For TiC (rock salt), the biaxial strain in the (001) plane is sought at which the strain normal to the plane equals 0.8 % to within 0.1 %. Each run uses r2SCAN in the unnamed code. The available settings are limited to -1.6, -0.8, +0.8 and +1.6 %.

A first calculation at +0.8 % gives -0.4 %.

It is known that a crystal that is stretched in a plane usually gets thinner across it. With the value so far too low, the search moves to -0.8 %, which yields 0.4 %.

A straight line through the two latest runs meets the target at roughly -1.60 %. The next run is therefore at -1.6 %, the nearest available setting, giving 0.8 %.

With this result inside the tolerance, the search is complete after three runs.